To find out at which biaxial strain in the (001) plane the volume per atom of HfTi2WO8 (Pm) equals 11.184 Å³ within 0.006 Å³, a series of PBEsol runs was made in VASP 6.6.1. Runs exist for -0.5, 0, +0.5 and +1 % and for no other settings.

We start at 0 %, which gives 11.105 Å³. The value so far is too low. Since stretching a crystal usually gives it more volume, the next setting to try is +1 %, which gives 11.182 Å³. That is within the tolerance, so the search stops here.